The task is to find the pressure at which Ta2S5 (Cmmm) has a mean nearest-neighbour distance of 2.3616 Å, to within 0.0010 Å. I use r2SCAN in VASP for the runs. Runs are possible at 0, 1.5, 3 and 4.5 GPa, and at no settings outside this list.

My first run is at 0 GPa and gives 2.3813 Å. So far the result has been too high. Pressure usually brings the atoms closer together, which is why I chose 1.5 GPa for the next run. The result was 2.3712 Å.

The straight line through the last two results crosses the target at about 2.9 GPa. At the nearest setting, 3 GPa, I get 2.3612 Å. With that, the target is met and no further runs are needed.